**Finding the biaxial strain in the (001) plane that gives LuNbO4 (P2/c) the wanted volume per atom**

The question here is what biaxial strain in the (001) plane brings the volume per atom of LuNbO4 (P2/c) to 12.044 Å³, to within 0.020 Å³. Calculations with MACE-MPA-0+D3(BJ) in MACE answer it. Calculations were possible at -0.75, 0, +0.75 and +1.5 %, and at no other settings.

First run at 0 %: 11.808 Å³.

Stretching a crystal usually gives it more volume. Given that the value is too low, +1.5 % is the sensible next setting, and it gives 12.037 Å³. Done. At +1.5 % the result is 12.037 Å³, within range of 12.044 Å³, after two runs.